### Which pressure brings Sr2HfSnO6 (C2/m) to the wanted lattice parameter b?

We calculate the lattice parameter b of Sr2HfSnO6 (C2/m) with MACE-MPA-0 in MACE 0.3.16 at several values of the pressure, and stop when it reaches 5.6953 Å within 0.0070 Å. At present the workflow accepts just the settings 0, 4, 8 and 12 GPa.

The first result is 5.7993 Å, at 0 GPa.
The current value is too high, and pressure usually shortens the lattice parameters. The next run therefore uses 4 GPa and returns 5.7449 Å.
A straight line through the last two runs reaches the target at about 7.6 GPa. The nearest available setting is 8 GPa, and it gives 5.6959 Å.
That meets the tolerance, and the search for 5.6953 Å ends here.